We look for the pressure that brings the lattice parameter a of Ba2ZrTiO6 (P4/mmm) to 5.7026 Å, to within 0.0080 Å, calculating with PET-OMAD-S in UPET. The settings available for the runs were 0, 4, 8, 12 and 16 GPa, and no others.

At 0 GPa, the first calculation gives 5.7510 Å. The value so far is too high. Since pressure usually shortens the lattice parameters, the next setting should lie on the side that corrects this, so we try 8 GPa, which gives 5.6656 Å. A linear estimate from the last two runs puts the target near 4.5 GPa, so we run at 4 GPa, the closest setting available, and get 5.7059 Å. The result is within the tolerance, so the search is complete after three runs in total.